In this exercise we ask at which biaxial strain in the (001) plane the in-plane stress of Si2GeSn (P-4m2) reaches -1.0 GPa, within 0.1 GPa. We answer the question with CHGNet 0.3.0 calculations in the chgnet package. You are limited to the settings -2, -1, +1 and +2 %, and no runs can be made at values in between.

At +1 %, where we start, the calculation gives 0.4 GPa. Our current result is too high, and we know that more stretching needs more tensile stress. This tells us which side of the range to search, and the next run, with -2 %, gives -1.0 GPa. This meets the target of -1.0 GPa within the tolerance, and the search is complete.